# Screening of crystals of four elements by transverse speed of sound

Among 15 crystals of four elements, a crystal with a transverse speed of sound within 0.03 km/s of 2.26 km/s is sought. Each candidate is calculated in turn with Stillinger-Weber, using LAMMPS.

The table below gives the known mean atomic mass of every candidate.

```
candidate,structure,mean atomic mass (u)
ZnCd3Te3Se,R3m,108
Zn5CdHg2S8,Pm,69
Hg6TeSeS4,P3m1,128
Zn8Te5Se2S,Pm,84
ZnHg7Te5Se3,R3m,147
Cd3HgSeS3,P3m1,89
Cd3Hg3SeS5,P3m1,98
Hg4TeSeS2,P1,134
Zn7HgTe2S6,P3m1,69
Zn4Hg4Se3S5,Cm,91
Zn2CdHgS4,P1,72
Zn2Cd3TeSe4,Cm,91
Zn3CdHgTe5,Cm,115
CdHg3TeS3,P3m1,117
Zn2CdHgTe4,I-4,119
```

Since earlier results for crystals of four elements mostly pair a higher mean atomic mass with a lower transverse speed of sound, the candidates are chosen accordingly. The first candidate is Cd3Hg3SeS5, with a transverse speed of sound of 2.18 km/s. Below the target, the search moves to a lower mean atomic mass and takes Zn2Cd3TeSe4 (91 u). This gives 2.28 km/s. This crystal meets the target of 2.26 km/s within the tolerance, and the search stops.